Which of 13 crystals that contain nitrogen has a density of 4.16 g/cm³, within 0.40 g/cm³? The density is calculated with PET-OMAD-S in UPET 0.3.1, one candidate at a time. The mean atomic mass is already known for each candidate:

| candidate | structure | mean atomic mass (u) |
|---|---|---|
| YGaN2 | Cm | 47 |
| Sc3ZrN4 | Pm-3m | 35 |
| Y2Sc2AlN5 | R3m | 36 |
| Li3N | P6/mmm | 9 |
| Ge3Sn3N8 | Pm | 49 |
| LuScN2 | C2/m | 62 |
| TaN | wurtzite | 97 |
| NbIn3N4 | Pm-3m | 62 |
| B4AsPN2 | P-42m | 22 |
| TiW3N4 | P-6m2 | 82 |
| TaW3CN3 | Cm | 98 |
| HfNb2Mo3N6 | P3m1 | 61 |
| Hf3CN2 | P-3m1 | 96 |

The choice among crystals that contain nitrogen is guided by earlier results. Within crystals that contain nitrogen, a higher mean atomic mass mostly comes with a higher density.

The search starts with LuScN2, which gives 8.64 g/cm³. The target lies below this value, so Sc3ZrN4, at a lower mean atomic mass of 35 u, is calculated next: 5.20 g/cm³. A linear estimate from the last two results gives a mean atomic mass of about 27 u. Of the remaining candidates, B4AsPN2 (22 u) is closest. It yields 4.06 g/cm³. The crystal matches the target of 4.16 g/cm³. The search ends after three runs.